To find a work function of 4.378 eV within 0.040 eV among 11 films that contain arsenic, candidates are calculated one at a time with PBEsol in VASP 6.6.1.

The table lists the mean nearest-neighbour distance of each candidate from previous calculations.

| candidate | crystal structure | film | mean nearest-neighbour distance (Å) |
|---|---|---|---|
| NiAs2(001) | Pnnm | 7.1 Å | 2.2651 |
| TaAs(110) | I4_1md | 7.3 Å | 2.5322 |
| Ni2BiAs(11-20) | P-6m2 | 7.6 Å | 2.4132 |
| PtAs(11-20) | NiAs type | 7.8 Å | 2.4784 |
| KFe2As2(101) | I4/mmm | 3.6 Å | 2.5089 |
| Al7As5N2(110) | – | 14 Å, N at the surface | 2.2363 |
| NbSiAs(100) | P4/nmm | 3.5 Å | 2.5054 |
| In2WMoAs2(100) | C2/m | 18.7 Å | 2.6513 |
| MgSiAs2(11-20) | P3m1 | 6.0 Å | 2.4019 |
| Ce2AsP(11-20) | R-3m | 4.1 Å | 2.7261 |
| TaAs2(110) | C2/m | 12.5 Å | 2.5907 |

For films that contain arsenic, earlier results indicate that the work function is mostly smaller where the mean nearest-neighbour distance is larger. This guides the choice.

For the first candidate, NiAs2(001), the work function is 4.904 eV.

The value exceeds the target, so MgSiAs2(11-20), with a larger mean nearest-neighbour distance of 2.4019 Å, comes next and gives 5.128 eV.

MgSiAs2(11-20) moved away from the target despite the rule of thumb, showing that the mean nearest-neighbour distance does not decide alone. The search continues. Being too high, the result calls for a larger mean nearest-neighbour distance. TaAs(110), with 2.5322 Å, gives 4.319 eV.

A linear estimate from the last two results places the target at a mean nearest-neighbour distance of about 2.5227 Å. The closest remaining candidate is KFe2As2(101), at 2.5089 Å, which gives 4.362 eV.

This is the crystal sought, and the search ends.